Which of 10 crystals that contain platinum has a formation energy of −0.3136 eV/atom, within 0.0200 eV/atom? Candidates are calculated one after another with PBE in Quantum ESPRESSO.

Each candidate's mean nearest-neighbour distance, taken from earlier calculations, is shown in the following table.

<table>
<tr><th>candidate</th><th>structure</th><th>mean nearest-neighbour distance (Å)</th></tr>
<tr><td>NiPtGe2</td><td>Pmc2_1</td><td>2.424</td></tr>
<tr><td>Fe2Co2NiPt</td><td>P4/mmm</td><td>2.457</td></tr>
<tr><td>Al8Co4Ni2PtRh</td><td>I4/mmm</td><td>2.499</td></tr>
<tr><td>NiPt</td><td>P4/mmm</td><td>2.642</td></tr>
<tr><td>Pd4Pt2SiGe2</td><td>Pm</td><td>2.503</td></tr>
<tr><td>Ti2PdPtSi4</td><td>Pm</td><td>2.452</td></tr>
<tr><td>AgPtRu3</td><td>R3m</td><td>2.663</td></tr>
<tr><td>CuPt</td><td>Cmmm</td><td>2.612</td></tr>
<tr><td>NiPtSi</td><td>P3m1</td><td>2.341</td></tr>
<tr><td>Pd3PtSi4</td><td>Pm</td><td>2.450</td></tr>
</table>

The choice is guided by earlier results for crystals that contain platinum: those with a larger mean nearest-neighbour distance mostly have a higher formation energy. The first candidate is Pd3PtSi4, with a formation energy of −0.5652 eV/atom. The value is below the target. A candidate with a larger mean nearest-neighbour distance, Pd4Pt2SiGe2 at 2.503 Å, gives −0.5426 eV/atom. With the result too low, CuPt is chosen for its larger mean nearest-neighbour distance of 2.612 Å. It returns −0.0980 eV/atom. After three runs, the search ends without a match. The guiding rule and the values obtained place the mean nearest-neighbour distance of the wanted crystal between 2.503 Å and 2.612 Å, yet no candidate left untried has a value in this interval. Closest was CuPt, with −0.0980 eV/atom.